The task is to find the strain along [11-20] under uniaxial stress at which the volume per atom of InTe (P6_3/mmc) reaches 35.58 Å³, within 0.02 Å³. This is answered by calculations with PBE+D3(BJ) in the unnamed code. Calculations can be carried out only at the following settings: -0.8, 0, +0.8 and +1.6 %.

The initial calculation at 0 % yields 35.43 Å³. The current value is too low. It is known that stretching a crystal usually gives it more volume, so the search continues with +1.6 %, which yields 35.71 Å³. Taking the last two runs and assuming a straight line, the target is expected near +0.86 %. The nearest possible setting is +0.8 %, and it gives 35.57 Å³. The result agrees with the target of 35.58 Å³ within the tolerance, so the search is complete after three runs.

For reference, all runs are collected in the following table in the sequence in which they were made.

| strain (%) | volume per atom (Å³) |
|---|---|
| 0 | 35.43 |
| 1.6 | 35.71 |
| 0.8 | 35.57 |